The task is to find the strain along [110] under uniaxial stress that puts the mean nearest-neighbour distance of ZrNbO4 (P4/mmm) at 2.157 Å, with a tolerance of 0.001 Å. We calculate with PBEsol, using VASP 6.6.1. The available settings are 0, +1.2, +2.4 and +3.6 %. There are no runs at any other setting.

Starting point: +2.4 %, which gives 2.165 Å. The value so far is too high. Since stretching a crystal usually moves its atoms apart, the next setting to try is 0 %, on the side that this points to. It gives 2.157 Å. So 0 % is the answer, with 2.157 Å. We needed two runs.